The isotopically pure lattice thermal conductivity at 300 K of Al3AsPN (Imm2) as a function of the strain along [010] under uniaxial stress

At which strain along [010] under uniaxial stress does the isotopically pure lattice thermal conductivity at 300 K of Al3AsPN (Imm2) reach 26.03 W/(m K), within 0.10 W/(m K)? We answer this with a series of r2SCAN calculations in VASP 6.6.1. Only the settings -1, -0.5, 0, +0.5 and +1 % were available for the calculations, and any answer must be drawn from them.

At 0 %, the initial run gives 25.45 W/(m K). The result lies below the target, and with only one run the direction is unknown, so a second run follows at +0.5 %, giving 24.76 W/(m K). A straight line through the last two runs reaches the target at about -0.42 %. The nearest available setting is -0.5 %, which gives 26.00 W/(m K). The search ends at -0.5 %, where the result of 26.00 W/(m K) meets the target of 26.03 W/(m K), after three runs.